**Finding the pressure that gives Al2Ga2P3N (R3m) the right volume per atom**

At what pressure does Al2Ga2P3N (R3m) arrive at a volume per atom of 17.558 Å³, give or take 0.050 Å³? The search below answers this with PBEsol calculations in VASP. Because runs can only be performed at 0, 1.5, 3 and 6 GPa, the question comes down to choosing among these settings.

Starting at 0 GPa, the calculation returns 18.059 Å³. It is known that pressure lowers the volume per atom. Since the value found so far is too high, the search shifts accordingly to 3 GPa, where the result is 17.524 Å³. That falls inside the tolerance, which brings the search to a close.